Which of the crystals that contain tungsten has the wanted formation energy

Which of 11 crystals that contain tungsten has a formation energy of −0.930 eV/atom, within 0.060 eV/atom? The formation energy is calculated with rev-vdW-DF2 in VASP, one candidate at a time.

Each candidate's mean atomic mass is already available, as the table shows.

\begin{tabular}{lrr}
\hline
candidate & structure & mean atomic mass (u) \\
\hline
W2Mo2Te7S & Pm & 124 \\
Ta2WN3 & R32 & 98 \\
RhW & CsCl type & 143 \\
TiWMo2Te8 & P3m1 & 120 \\
W2Mo2Te7S & Cm & 124 \\
WMo3O8 & P-6m2 & 50 \\
TaWSe2S2 & P3m1 & 98 \\
WSe3 & ReO3 type & 105 \\
PtWS4 & C2/m & 85 \\
TiWTeS3 & P3m1 & 76 \\
Ti2WS6 & P-6m2 & 52 \\
\hline
\end{tabular}

Among crystals that contain tungsten, a higher mean atomic mass mostly goes with a higher formation energy, according to earlier results. We use this to choose the next candidate.

The first candidate is Ti2WS6, with a formation energy of −1.185 eV/atom. Too low. A higher mean atomic mass should help, so the next candidate is TiWTeS3, with a mean atomic mass of 76 u. It gives −0.916 eV/atom. This is the crystal we were looking for, so the search ends here.